At which thickness of a hydrogen-capped film with (110) faces does the band gap of SiC (zinc blende) reach 2.08 eV? A deviation of 0.03 eV is allowed. The runs use optB88-vdW in CP2K 2026.2. Before these calculations, the structures were relaxed. The method for that step was PBE. The settings at which a calculation may be performed are restricted to 6.2, 7.8, 9.3 and 10.9 Å.

Start at 9.3 Å. The result is 2.28 eV. Too high so far. One point cannot show the trend. The next run is at 6.2 Å, and it gives 2.71 eV.

The last step went the wrong way. So the next run is on the other side, at 10.9 Å. It gives 2.08 eV. The target is met within the tolerance. That ends the search after three runs.